# Finding the pressure at which PbS (rock salt) reaches a target density

Exercise: at which pressure does the density of PbS (rock salt) reach 8.02 g/cm³, within 0.06 g/cm³? Calculations with PBEsol in the unnamed code answer this. Runs are possible only at -2, -1, 0, 0.9, 2.1 and 30 GPa.

Run 1, at 30 GPa, gives 10.22 g/cm³. So far the result is too high, and pressure raises the density. This points to 0.9 GPa, which gives 7.84 g/cm³. A straight line through the last two runs reaches the target at about 3.10 GPa. The nearest available setting is 2.1 GPa, which gives 7.99 g/cm³. The result meets the target 8.02 g/cm³ within the tolerance, so no further run is needed.